Calculations with PBEsol in VASP are used to locate the share of Te replaced by S at which the heat capacity at 300 K of CdTe (zinc blende) reaches 23.71 J/(K·mol of atoms) to within 0.07 J/(K·mol of atoms). Runs are limited to 0, 25, 50, 75 and 100 %, and no intermediate settings are available.

At 75 %, the starting point, the result is 23.57 J/(K·mol of atoms). As the result is too low and the direction of change is not yet known, a second calculation follows at 50 %. It yields 23.90 J/(K·mol of atoms). No setting meets the tolerance. The target of 23.71 J/(K·mol of atoms) lies between the results for the neighbouring settings 50 % and 75 %, but neither is close enough. The closer of the two is 75 %, with 23.57 J/(K·mol of atoms), and a straight line between the two results reaches the target at about 64 %.